For ZrO2 (P4_2/nmc), the question is which thickness of a film with (100) faces brings the band gap to 3.302 eV within 0.040 eV. Calculations with PBE in Quantum ESPRESSO 7.5 were used to find out. It should be said that runs could only be carried out at 5.4, 9.1, 12.7 and 16.3 Å, and no intermediate settings were considered.

At 16.3 Å, the first calculation gives 3.422 eV.

The first run used the setting at one end of the available range, and the value it gave was too high. This meant that only the settings on one side of it were left to try, so the next run used 9.1 Å, which gave 2.882 eV.

The results at 9.1 Å and 16.3 Å are on either side of the target, so 12.7 Å was chosen next. This gives 3.320 eV.

This is close enough to 3.302 eV to meet the tolerance, and so the search ended.

The runs are set out below in the order they were done.

| thickness (Å) | band gap (eV) |
|---|---|
| 16.3 | 3.422 |
| 9.1 | 2.882 |
| 12.7 | 3.320 |